## A target ionisation energy and where to find it among films that contain oxygen

We want a crystal with an ionisation energy of 6.7 eV, give or take 0.1 eV, from a set of 10 films that contain oxygen. Each candidate gets its own vdW-DF calculation in SIESTA. Before the calculations, each structure was relaxed with PBEsol.

For reference, the table below gives the band gap of the candidates, taken from earlier calculations.

```
candidate        crystal structure    film  band gap (eV)
MgAlGaO4(11-20)                R3m   7.9 Å            2.6
InGaZnO4(11-20)                R3m   6.6 Å            1.8
AlGaO3(11-20)                  R3c   9.8 Å            2.3
MgZn3O4(11-20)                P3m1   6.5 Å            2.1
SiGeO4(100)                   P2_1   4.4 Å            4.1
AlInO3(11-20)                  R3c   7.7 Å            1.9
ZnGeO3(11-20)                  R-3   5.0 Å            2.2
YVPb2O6(010)                  Amm2   6.2 Å            2.3
MgSiO3(100)                   C2/m  18.5 Å            4.7
Ta2O5(010)                    Pmmn  19.5 Å            0.9
```

We can use a trend seen before in films that contain oxygen: a larger band gap mostly comes with a higher ionisation energy. It points to the next candidate. We start with Ta2O5(010) and get 5.4 eV. The last result sits below the target. Next comes ZnGeO3(11-20), with its larger band gap of 2.2 eV, and it gives 7.0 eV. The last result sits above the target. Next comes AlInO3(11-20), with its smaller band gap of 1.9 eV, and it gives 6.7 eV. That fits the target of 6.7 eV. The crystal is found after three runs.